### Finding the biaxial strain in the (001) plane that gives TaNbAl6 (C2/m) a chosen in-plane stress

This section looks for the biaxial strain in the (001) plane at which the in-plane stress of TaNbAl6 (C2/m) comes to 2.22 GPa (to within 0.50 GPa). The calculations use PET-OMat-S in UPET 0.3.1. Calculations can be run only at the following settings: -2, -1, +1 and +2 %.

Starting at -1 %, we obtain -2.63 GPa. The current value is too low. It is known that more stretching needs more tensile stress, so the appropriate next step is +1 %, for which the value is 2.48 GPa. Since this is close enough to 2.22 GPa, the search ends at this point.